I look for the biaxial strain in the (001) plane that gives SrTiO3 (cubic perovskite) a density of 5.180 g/cm³, within 0.005 g/cm³. Method: PET-OMAD-S, run in UPET 0.3.1. Runs are possible at 0, +0.5, +1 and +1.5 % only.

I start at +1.5 %. It gives 5.068 g/cm³.

Current result: too low. Because stretching a crystal usually lowers its density, the next setting is +1 %. It gives 5.104 g/cm³.

From a straight line through the last two runs: about -0.06 %. Next run at 0 %, the closest I can use. Result: 5.177 g/cm³.

This result is within the tolerance, so no further runs are needed.